**Which pressure gives Na2Se (antifluorite) the wanted mean nearest-neighbour distance**

Here is how I found the pressure at which Na2Se (antifluorite) has a mean nearest-neighbour distance of 2.8382 Å, to within 0.0050 Å. All runs were done with PBEsol in VASP. Runs are possible only at 0, 1, 2 and 3 GPa, so that is the set of settings to choose from.

The first setting was 0 GPa, with a result of 2.9279 Å. Since the value was too high and pressure usually brings the atoms closer together, the sensible next step was 2 GPa. It gave 2.8633 Å. A linear estimate from the last two runs gives roughly 2.8 GPa, and since 3 GPa is the nearest available setting, I ran that and obtained 2.8371 Å. Since this lies within the tolerance, the search was complete after three runs.